I am looking for a crystal among 10 crystals that contain indium whose elastic constant C44 is 73 GPa, within 2 GPa. Each candidate is calculated in turn with PET-OMat-S in UPET.

The following table shows the volume per atom of the candidates, as obtained in earlier calculations.

| candidate | volume per atom (Å³) |
|---|---|
| Al2InSb2N (I-4m2) | 22.9 |
| In5As3P2 (R3m) | 28.3 |
| Ga2InAs2P (I-4m2) | 24.6 |
| AlInCo6N2 (P4/mmm) | 10.9 |
| In6SbAsP2N2 (P3m1) | 24.6 |
| In3Ag5Au4 (P3m1) | 19.0 |
| Y2In3N5 (I4/mmm) | 13.8 |
| InAgAuPd (P3m1) | 18.7 |
| ScInB2O6 (R-3) | 10.6 |
| InAg2Au (P3m1) | 19.6 |

For crystals that contain indium, earlier results suggest that a larger volume per atom mostly goes with a lower elastic constant C44, and the choice of candidates follows this. The calculation for Ga2InAs2P, the first candidate, gives 43 GPa. The value falls short, so I move to InAgAuPd, where the volume per atom is smaller (18.7 Å³). It gives 38 GPa. Against the tendency, InAgAuPd moved the value away from the target. Volume per atom is clearly not all that counts. I continue. Since the value is too low, a smaller volume per atom is needed. AlInCo6N2 has 10.9 Å³ and gives 72 GPa. So this is the crystal that fits the target of 73 GPa. The search ends after three runs.